Calculations with PBEsol in SIESTA 5.4.2 determine the pressure at which the volume per atom of Si4Sn3C (Pm) comes to 21.855 Å³, within 0.030 Å³. The accessible settings are limited to 0, 0.5, 1 and 2 GPa.

At 0 GPa, the first result is 21.986 Å³. So far the value is too high, and pressure lowers the volume per atom. This points to 0.5 GPa, which gives 21.835 Å³. The target 21.855 Å³ is met within the tolerance, which ends the search after two runs. Interpolation between the runs puts exactly 21.855 Å³ at about 0.434 GPa.